### Adjustment of the share of Ag replaced by Au for a chosen formation energy of YInAg4 (F-43m)

To find the share of Ag replaced by Au that gives YInAg4 (F-43m) a formation energy of −0.483 eV/atom within 0.008 eV/atom, I ran a series of LDA calculations with GPAW 26.7.0. I could run the calculations only at the following settings: 0, 25, 50, 75 and 100 %.

My first calculation was made at 0 % and gave −0.296 eV/atom.

Since the first result, taken at the outermost setting, was too high, only one direction was left to explore. The next run used 50 % and returned −0.423 eV/atom.

From a straight line through the previous two runs, I estimated about 74 %. The nearest setting available was 75 %, where the value came out as −0.461 eV/atom.

The last two runs, joined by a straight line, point to about 89 %. I therefore calculated at 100 % and obtained −0.482 eV/atom.

With this value inside the tolerance, I ended the search, having made four runs.